## Pressure and the band gap of InAlN2 (P3m1)

The aim was to find the pressure that brings the band gap of InAlN2 (P3m1) to 0.916 eV, within 0.005 eV. I calculated it with PBE in GPAW. Calculations are possible at 0, 1.5, 3, 4.5 and 6 GPa only, and at no other setting.

My first run was at 0 GPa, and the result is 0.890 eV. The first run was at an extreme setting and gave a value that was too low. Only settings on one side of it remain, so I continued with 1.5 GPa, which gives 0.917 eV. I accepted this value, since it lies within the tolerance, and made no further runs. An interpolation between the runs gives about 1.44 GPa for exactly 0.916 eV.